We seek the strain along [110] under uniaxial stress at which the volume per atom of Ge (diamond) reaches 24.14 Å³ within 0.01 Å³, using calculations with rev-vdW-DF2 in CP2K. The accessible settings are limited to -1, -0.5, 0, +0.5 and +1 %.

We start at +0.5 %, which gives 24.16 Å³. The result is too high. It is known that stretching a crystal usually gives it more volume, which points to -0.5 %. The run at -0.5 % gives 24.02 Å³. Since the target falls between the results at -0.5 % and +0.5 %, we run at 0 %, which lies between them, and obtain 24.09 Å³. The target of 24.14 Å³ falls between the results for 0 % and +0.5 %, two adjacent settings, and no available setting reaches it within tolerance. The closest run is +0.5 %, giving 24.16 Å³. Straight-line interpolation puts the target at roughly +0.36 %.